Which of 10 crystals of space group P3m1 has an effective hole mass of 0.22 mₑ, within 0.02 mₑ? I calculate the effective hole mass one candidate at a time with PBE in the unnamed plane-wave code.

Known band gaps from earlier calculations, one per candidate:

| candidate | band gap (eV) |
|---|---|
| ZnCdSe2 | 0.6 |
| Al3Ga2BN6 | 2.8 |
| LaLuY2O6 | 3.9 |
| AlBSbP | 0.7 |
| Mg2ZnCd3Se2S4 | 1.5 |
| Zn4Be4SeS7 | 2.0 |
| Zn6TeSe4S | 0.3 |
| Zn3Cd3Se2S4 | 1.1 |
| AlBPN | 1.3 |
| Ga5InN6 | 0.7 |

For crystals of space group P3m1, earlier results show band gap and effective hole mass mostly rising together: a larger band gap usually means a larger effective hole mass. I pick candidates accordingly. The first candidate is AlBPN, and its effective hole mass comes out as 0.40 mₑ. Too high. I pick AlBSbP, with a smaller band gap of 0.7 eV, and get 0.27 mₑ. A straight line through the last two results puts the target at a band gap of about 0.5 eV. Of those left, ZnCdSe2 comes nearest (0.6 eV), and it gives 0.21 mₑ. That puts it within the tolerance of the target, so this is the crystal sought, found after three runs.